### Density of K3Cd2Cl7 (I4/mmm) as a function of biaxial strain in the (100) plane

This search finds the biaxial strain in the (100) plane that brings the density of K3Cd2Cl7 (I4/mmm) to 2.741 g/cm³, with a tolerance of 0.004 g/cm³. All runs were done with PBE in SIESTA 5.4.2. Keep in mind that the calculations are available at -2.25, -1.5, -0.75 and 0 % and at no other settings.

A first calculation at -1.5 % returns 2.772 g/cm³. The current value is too high, and stretching a crystal usually lowers its density. This points to 0 % as the next setting. The run gives 2.712 g/cm³.

Fitting a straight line to the last two runs gives about -0.73 %. The nearest available setting, -0.75 %, yields 2.742 g/cm³. That meets the target within the tolerance, which ends the search after three runs.